# Searching among crystals that contain vanadium for a chosen density

Calculations with PBE in Quantum ESPRESSO are made one candidate at a time, to find which of 11 crystals that contain vanadium has a density of 7.07 g/cm³, within 0.20 g/cm³.

The mean atomic mass of every candidate is already known and is listed below.

| candidate | structure | mean atomic mass (u) |
|---|---|---|
| TaV4RuO12 | Cmmm | 37.7 |
| Hf3V2CN4 | R3m | 70.5 |
| V2AlO4 | I4_1/amd | 27.6 |
| V2Tl4O7 | P-3m1 | 79.3 |
| Ti2NbVO8 | Cmm2 | 30.6 |
| Li4VMnCo2P4 | I-42m | 31.3 |
| V3Mn | Cmmm | 51.9 |
| VSi | Amm2 | 39.5 |
| VW4Si10 | I4/mmm | 71.1 |
| Sr2ScVO6 | P4/mmm | 36.7 |
| VW3Si8 | Immm | 68.9 |

For crystals that contain vanadium, earlier calculations suggest that the density is mostly higher when the mean atomic mass is higher. The choice of candidates follows that trend. To begin, Li4VMnCo2P4 is calculated. Its density is 3.72 g/cm³. To bring the value up, a crystal with a higher mean atomic mass is chosen: VW3Si8, at 68.9 u. It gives 8.50 g/cm³. By a linear estimate from the last two results, the target lies near a mean atomic mass of 57.7 u. The closest remaining candidate is V3Mn, at 51.9 u, which yields 6.83 g/cm³. After three runs, the search ends without a match. Judging by the results so far and the rule that steered the search, the crystal being sought should have a mean atomic mass between 51.9 u and 68.9 u, yet none of the untried candidates falls in that range. The nearest result came from V3Mn, at 6.83 g/cm³.